**Selection by work function from films with (001) faces that contain phosphorus**

Target: work function of 5.2 eV (tolerance 0.1 eV). Candidates: 14 films with (001) faces that contain phosphorus. Method: PBEsol, the unnamed code, one candidate per run.

The table lists the mean nearest-neighbour distance of every candidate, taken from earlier calculations.

```
candidate,crystal structure,film,mean nearest-neighbour distance (Å)
Ni5As2P8(001),–,"14 Å, As at the surface",2.20
ZrVP(001),Pnma,15.6 Å,2.49
Ca2Mg3Cu20P10(001),–,"9 Å, Ca at the surface",2.31
NbPSe(001),Immm,18.6 Å,2.51
Ni5P8S2(001),–,"14 Å, S at the surface",2.19
NbNi4P2(001),P4_2/mnm,3.5 Å,2.29
RuP4(001),P-1,4.7 Å,2.22
NiP2(001),Pa-3,13.5 Å,2.18
RuP3(001),P-1,18.1 Å,2.22
YP5(001),P2_1/m,10.3 Å,2.29
Mg3Cu20Hg2P10(001),–,"9 Å, Hg at the surface",2.30
MgCu4P2(001),–,"9 Å, Mg at the surface",2.31
LuNi4P2(001),P4_2/mnm,7.1 Å,2.28
ZrRuP(001),Pnma,10.9 Å,2.47
```

Trend used for selection, valid for films with (001) faces that contain phosphorus: a larger mean nearest-neighbour distance usually goes with a smaller work function, according to earlier results.

1. For Mg3Cu20Hg2P10(001), the first candidate, the calculation gives 4.7 eV.
2. Since the value is below the target, Ni5P8S2(001) is chosen for its smaller mean nearest-neighbour distance (2.19 Å). Result: 5.1 eV.

The crystal sought has been found, after two runs.